Screening of crystals of space group Cm for a target effective hole mass

From 8 crystals of space group Cm, a crystal with an effective hole mass of 2.852 mₑ, within 0.090 mₑ, was sought. Each candidate was calculated individually with WC in SIESTA. Prior to these calculations, the structures were relaxed with PBEsol. Values of the band gap from earlier calculations are given for all candidates in the table that follows.

```
candidate   band gap (eV)
Sc3AlGaBN6            1.9
ZrTi2Pb3O9            2.1
Y2SiGeO7              4.5
ScAl6InN8             2.7
Mg4Pb4SeS7            1.3
HfTi3O8               2.9
Al3InO6               3.1
Sc3AlGa2N6            2.7
```

Earlier results for crystals of space group Cm showed that those with a larger band gap mostly had a larger effective hole mass. This guided the choice of candidates.

The first candidate was Sc3AlGa2N6, for which the effective hole mass came out as 0.756 mₑ.

The next candidate, Y2SiGeO7, was chosen for its larger band gap of 4.5 eV, because the previous value was too low. It gave 2.886 mₑ.

This value agreed with the target of 2.852 mₑ within the tolerance, and the crystal was taken as the one sought.